This page follows a search among 12 crystals that contain fluorine for a band gap of 5.081 eV, within 0.200 eV. Each candidate gets its own HSE06@PBE calculation in GPAW. All structures come from a prior relaxation with PBE+D3(BJ). The known mean atomic mass of every candidate appears in the following table.

| candidate | mean atomic mass (u) |
|---|---|
| LiLuH2F2 (R3m) | 37 |
| AsH4F (Cmc2_1) | 16 |
| CaBiS2F (P4/nmm) | 66 |
| AuBiF4 (Cmmm) | 80 |
| SbOF (P2_1/c) | 52 |
| PH4F (P6_3mc) | 9 |
| Br2Cl3F3 (Cm) | 40 |
| BaPbF4 (P4/nmm) | 70 |
| HfI2F2 (Cmmm) | 94 |
| LiYH2F2 (R3m) | 23 |
| NaAsNF (R3m) | 33 |
| HgIF (P-4m2) | 115 |

Earlier results for crystals that contain fluorine show that those with a higher mean atomic mass mostly have a smaller band gap. We use this to guide the choice.

Our first calculation, for AuBiF4, yields 1.953 eV.

We need a higher result, so we take LiYH2F2, with a lower mean atomic mass of 23 u. The calculation gives 4.949 eV.

So this crystal is the one we look for, found after two runs.